At what biaxial strain in the (010) plane does the in-plane stress of Cu2GeSe3 (Imm2) reach 1.1 GPa, to within 0.1 GPa? Calculations with PET-OMat-S in UPET answer the question. The calculations can only be run at a fixed set of settings, however: -1, -0.5, +0.5 and +1 %.

The opening run is made at -0.5 % and returns -0.6 GPa. At this point the value is too low. It is well established that more stretching needs more tensile stress, so +0.5 % is the sensible next step. It gives 0.5 GPa. The linear estimate from the two latest runs is about +1.05 %. Running at +1 %, the nearest possible setting, gives 1.1 GPa. This falls within the tolerance of the target, and the search ends after three runs.

The table below lists every calculation described above, in the order in which it was carried out.

| strain (%) | in-plane stress (GPa) |
|---|---|
| -0.5 | -0.6 |
| 0.5 | 0.5 |
| 1 | 1.1 |